# Matching a wanted minimum direct gap across crystals of three elements

Which of 14 crystals of three elements has a minimum direct gap of 3.39 eV, within 0.20 eV? We calculate the minimum direct gap for one candidate at a time, with PBE in CP2K 2026.2. Before these calculations we relax all structures with r2SCAN. We already know the mean atomic mass for each candidate:

| candidate | structure | mean atomic mass (u) |
|---|---|---|
| Si2SnO6 | C222 | 30.10 |
| GePb2O6 | C222 | 64.78 |
| HfGeO4 | P6_3mc | 52.52 |
| ZrSi3O8 | P3 | 25.29 |
| Si2CO6 | C222 | 18.24 |
| MgCd2S3 | Imm2 | 57.55 |
| BaTiF6 | P2/m | 37.40 |
| Nb2Pb4O9 | P-3m1 | 77.24 |
| Al4As3P | Pmm2 | 45.46 |
| PbSO3 | P2_1/m | 57.45 |
| ZrSi2O6 | C222 | 27.04 |
| LuTaO4 | P-4m2 | 69.99 |
| Hf3TiO8 | P-4m2 | 59.28 |
| YAlO3 | P6_3/mmc | 32.78 |

Earlier results for crystals of three elements show that those with a higher mean atomic mass mostly have a smaller minimum direct gap. We use this to guide the choice.

We start with BaTiF6. The result is 1.13 eV. The value falls short. We choose Si2CO6, whose mean atomic mass of 18.24 u is lower. The calculation yields 6.90 eV. The linear estimate gives a mean atomic mass of about 29.90 u. Of the crystals left, Si2SnO6 lies nearest, at 30.10 u. We get 3.51 eV. This is within the tolerance of the target, and the search stops after three runs.